For WMoS4 (single layer), the strain along the line at right angles to a shortest lattice vector under uniaxial stress is varied until the mean nearest-neighbour distance reaches 2.376 Å within 0.001 Å, with each run calculated by Stillinger-Weber in LAMMPS. The choice is limited to -2, -1, 0, +1 and +2 %, because runs were possible only at these settings.

We start at +2 %, which gives 2.391 Å. Up to this point the value was too high. It is known that stretching a crystal usually moves its atoms apart, so the search moved to 0 % and obtained 2.383 Å. The last two runs give a linear estimate of about -1.8 %. The nearest setting to this is -2 %, where the result is 2.369 Å. A straight line through the last two runs reaches the target at about -1.0 %. The nearest available setting is -1 %, which gives 2.377 Å. This meets the target within the tolerance, which ended the search.

The following table gives every run from this section in the order of calculation.

```
strain (%)  mean nearest-neighbour distance (Å)
2                                         2.391
0                                         2.383
-2                                        2.369
-1                                        2.377
```